**Screening crystals that contain indium by Fermi velocity**

We want a crystal among 15 crystals that contain indium whose Fermi velocity is 7.473 ×10⁵ m/s to within 0.300 ×10⁵ m/s. Each candidate is calculated separately with PBEsol in GPAW 26.7.0. The candidates and their known mean atomic masses:

<table>
<tr><th>candidate</th><th>structure</th><th>mean atomic mass (u)</th></tr>
<tr><td>InAgSe2</td><td>R3m</td><td>95.16</td></tr>
<tr><td>InNi2Ag</td><td>F-43m</td><td>85.02</td></tr>
<tr><td>InCuAuSb</td><td>P3m1</td><td>124.27</td></tr>
<tr><td>LiIn2Ag</td><td>F-43m</td><td>86.11</td></tr>
<tr><td>InTlP2</td><td>P4/mmm</td><td>95.29</td></tr>
<tr><td>InCuAgSn</td><td>P3m1</td><td>101.24</td></tr>
<tr><td>InAu3</td><td>I4/mmm</td><td>176.43</td></tr>
<tr><td>InAg2Sb</td><td>P4/mmm</td><td>113.08</td></tr>
<tr><td>InS</td><td>wurtzite</td><td>73.44</td></tr>
<tr><td>InCu2Sn</td><td>P4/mmm</td><td>90.16</td></tr>
<tr><td>ZnInCdNi</td><td>P4mm</td><td>87.83</td></tr>
<tr><td>InCo2Ge</td><td>Heusler</td><td>76.33</td></tr>
<tr><td>LiIn</td><td>R-3m</td><td>60.88</td></tr>
<tr><td>LuGaIn2</td><td>P4/mmm</td><td>118.58</td></tr>
<tr><td>InAgAuPd</td><td>F-43m</td><td>131.52</td></tr>
</table>

Earlier results for crystals that contain indium show that those with a higher mean atomic mass mostly have a higher Fermi velocity. This guides the choice.

For InCuAgSn, the first candidate, the calculated Fermi velocity is 9.693 ×10⁵ m/s. The last result is above the target, so InCo2Ge follows, whose mean atomic mass of 76.33 u is lower. It yields 4.551 ×10⁵ m/s. Drawing a straight line through the last two points gives a mean atomic mass of about 90.49 u for the target. InCu2Sn, with 90.16 u, is the nearest remaining candidate and gives 10.285 ×10⁵ m/s. A linear estimate from the last two results places the target near a mean atomic mass of 83.38 u. The closest candidate left is InNi2Ag, at 85.02 u, which yields 5.596 ×10⁵ m/s. This is too low, so the next candidate has a higher mean atomic mass: ZnInCdNi, at 87.83 u. It gives 7.521 ×10⁵ m/s. That matches the target of 7.473 ×10⁵ m/s, and the search among the crystals stops here.